At what share of V replaced by Ta does the lattice parameter a of V (bcc) reach 3.10 Å, to within 0.02 Å? We answer this with calculations using LDA in ABINIT. Calculations can only be run at the following settings: 0, 25, 50, 75 and 100 %.

The first run, at 0 %, gives 2.93 Å. At the extreme setting the value is too low. With no setting further out to try, the search has to continue on the opposite side, and 50 % is the next candidate. Its result is 3.10 Å. That is within the tolerance, so the search finishes after two runs.